# Searching crystals that contain molybdenum for a wanted mean nearest-neighbour distance

The task was to find a crystal with a mean nearest-neighbour distance of 2.50 Å, within 0.03 Å, among 9 crystals that contain molybdenum. Calculations used rev-vdW-DF2 in VASP, one crystal after another.

The mean atomic mass was already known for every candidate. It is listed below.

```
candidate         mean atomic mass (u)
PtMoSe4 (P-3m1)                    101
Mo4Se7S (R3m)                       81
W2Mo2Te7Se (Pm)                    128
Zr2TiMoS8 (P2/m)                    49
ReMoTe4 (P-6m2)                    132
MoO2 (rutile)                       43
MoTeO6 (Pmn2_1)                     40
WMo3O12 (Cm)                        41
MoSnSe2S2 (Cm)                      73
```

Earlier results for crystals that contain molybdenum showed a pattern. Those with a higher mean atomic mass mostly had a larger mean nearest-neighbour distance. This guided the choice.

MoO2 was calculated first. The mean nearest-neighbour distance was 2.00 Å. Below the target. A crystal with a higher mean atomic mass was needed. We took PtMoSe4 (101 u), which gave 2.55 Å. Too high. The next candidate needed a lower mean atomic mass. MoSnSe2S2 had 73 u and gave 2.51 Å. This was the crystal we were looking for. The search stopped.